Which of 12 crystals that contain phosphorus has a minimum direct gap of 2.017 eV, within 0.070 eV? I calculated the minimum direct gap with HSE06@PBE in GPAW 26.7.0, one candidate at a time. All calculations start from structures that I relaxed earlier with PBEsol.

Below, each candidate is listed with its known mean atomic mass.

```
candidate,structure,mean atomic mass (u)
Al2GaAs2P,I-4m2,51
LiZnPO4,I-4,24
BaPI,Cc,98
Al3As2P,Cmc2_1,44
Ga2BP3,P3m1,41
Al3InAs3P,Cm,56
AlB3PN3,Cm,17
Na6AsPSe8,P-4,55
AlB5As2P4,Cm,30
AlIn5As3P3,P3m1,77
RuP2,Pnnm,54
NaCdP,P6_3mc,55
```

For crystals that contain phosphorus, earlier results indicate that a higher mean atomic mass mostly goes with a smaller value of minimum direct gap, and I chose the candidates with this in mind. My first calculation was for Al3As2P. The result is 2.712 eV. The result lies above the target, so the next candidate was RuP2, with a higher mean atomic mass of 54 u. Its result is 1.701 eV. The linear estimate from the last two results is a mean atomic mass of about 51 u. Among the remaining crystals, Al2GaAs2P with 51 u is nearest, and its result is 2.154 eV. I made three runs in total and did not find the crystal I was looking for. By the rule behind the search and the values obtained, its mean atomic mass should lie between 51 u and 54 u. None of the candidates left untried falls in that window. The nearest value came from Al2GaAs2P, with 2.154 eV.